The biaxial strain in the (0001) plane at which LuSi2 (P6/mmm) reaches a set density

The density of LuSi2 (P6/mmm) depends on the biaxial strain in the (0001) plane. The aim is a value of 6.896 g/cm³, within 0.006 g/cm³. The runs use PBE in Quantum ESPRESSO 7.5. Calculations are available only at 0, +0.5, +1 and +1.5 %.

Run 1 is at 0 % and gives 7.024 g/cm³.

A result that is too high calls for a change of setting. The change is chosen because stretching a crystal usually lowers its density. +1 % is taken next. It yields 6.944 g/cm³.

The straight line through the last two points gives +1.60 %. The nearest possible setting is +1.5 %. There the value is 6.898 g/cm³.

The tolerance is met. The search took three runs in total.